For Mg5Zn2O7 (R-3m), the density depends on strain along [11-20] under uniaxial stress. Which value gives 4.345 g/cm³, within 0.005 g/cm³? SevenNet-l3i5 calculations in SevenNet 0.13.0 decide. Each run must use one of the listed settings. These are 0, +1.5, +3 and +4.5 %.

We start at 0 %. The result is 4.408 g/cm³. Here the result is too high. It is known that stretching a crystal usually lowers its density. Following this, we try +1.5 %. It yields 4.376 g/cm³.

A straight line through the last two runs reaches the target near +3.0 %. The closest available setting is +3 %. It gives 4.343 g/cm³. That is close enough to 4.345 g/cm³. The search stops after three runs.